The question is which of 8 crystals that contain selenium reaches a minimum direct gap of 2.3 eV, within 0.1 eV. Candidates are calculated one after another using HSEsol in VASP. These calculations use structures previously relaxed with PBE.

Candidates with their known mean atomic mass:

```
candidate	structure	mean atomic mass (u)
K2Au2GeSe4	Fddd	96
CsScTeSe	Pmm2	96
CdHgTeSe	R3m	130
CsBiTeSe	Pmm2	137
NbTl3Se4	I-43m	128
Pb5Te4Se	I4/mmm	163
MgZnSeS	P3m1	50
Zn2SeS	P3m1	60
```

In crystals that contain selenium, mean atomic mass is a useful guide, since earlier results mostly pair a higher mean atomic mass with a smaller minimum direct gap.

The search begins with Pb5Te4Se, whose minimum direct gap is 0.9 eV.

To raise the result, the next crystal has a lower mean atomic mass: K2Au2GeSe4, at 96 u. Its calculation gives 2.1 eV.

Since the value is too low, Zn2SeS is tried next for its lower mean atomic mass of 60 u. It gives 2.3 eV.

This is the crystal sought, and the search ends.